## Search over thickness of a film with (11-20) faces for a wanted electron affinity of Mg2Zn2SeS3 (P3m1)

For Mg2Zn2SeS3 (P3m1), the thickness of a film with (11-20) faces was sought at which the electron affinity equals 3.060 eV, within 0.002 eV. The answer was obtained from r2SCAN calculations in the unnamed code. No runs can be made at settings other than 3.9, 5.9, 7.9 and 9.9 Å.

The first run, at 5.9 Å, gave 2.975 eV.

Too low a value was obtained, and one run does not show which way to go. A second run at 7.9 Å gave 3.060 eV.

The tolerance is met by this value, so the search was concluded.